Among 9 crystals of four elements, we want one with a Debye temperature of 549 K, accepting a deviation of up to 10 K. The candidates are run one by one with HSE12s in the unnamed plane-wave code. For each candidate, the volume per atom is known from previous calculations, as listed below.

| candidate | structure | volume per atom (Å³) |
|---|---|---|
| Ga2Cu2Te3S | C2 | 25.346 |
| Ga2Cu2TeS3 | C2 | 21.013 |
| LiCoIrSi | F-43m | 10.889 |
| AlGaCu2O4 | R-3m | 10.334 |
| GaCuTeS | Cc | 23.051 |
| YScAg2S4 | Cmm2 | 20.608 |
| AlGaAu2O4 | R-3m | 11.428 |
| Al4Co2RhRu | I4/mmm | 12.034 |
| Al4Co2AgRu | I4/mmm | 12.650 |

A useful guide comes from earlier results for crystals of four elements: where the volume per atom is larger, the Debye temperature is mostly lower.

The search begins with LiCoIrSi, with a Debye temperature of 535 K.

Too low. We therefore moved to a smaller volume per atom and took AlGaCu2O4, with 10.334 Å³. It yields 545 K.

This crystal is the one we were looking for, so the search stops here.